Searching crystals that contain lead for a target maximum zone-centre phonon frequency without LO shift

Among 12 crystals that contain lead, you look for a maximum zone-centre phonon frequency without LO shift of 251.9 cm⁻¹, with a tolerance of 20.0 cm⁻¹. The calculations run one by one in VASP with r2SCAN.

Previous calculations supply the bulk modulus of all candidates, listed below.

```
candidate                   bulk modulus (GPa)
SrPbO3 (cubic perovskite)                  128
SiGe2Pb (P-4m2)                             58
Si5Pb (P3m1)                                75
NbPbAsO6 (P312)                            115
BaPbO2 (P4/mmm)                             88
HgPb2TeS2 (P3m1)                            27
GePb (zinc blende)                          42
Li3Pb (Fm-3m)                               27
HfPbO3 (cubic perovskite)                  186
Hg3PbTe4 (P-43m)                            35
RbPbBr3 (cubic perovskite)                  22
PbS (NiAs type)                             59
```

We pick candidates with a simple rule that holds for crystals that contain lead: a higher bulk modulus usually comes with a higher maximum zone-centre phonon frequency without LO shift.

For GePb, the first candidate, you obtain 183.1 cm⁻¹.

Since the value falls short of the target, PbS comes next, with a higher bulk modulus of 59 GPa. It gives 240.9 cm⁻¹.

That matches the target of 251.9 cm⁻¹, and the search ends after two runs.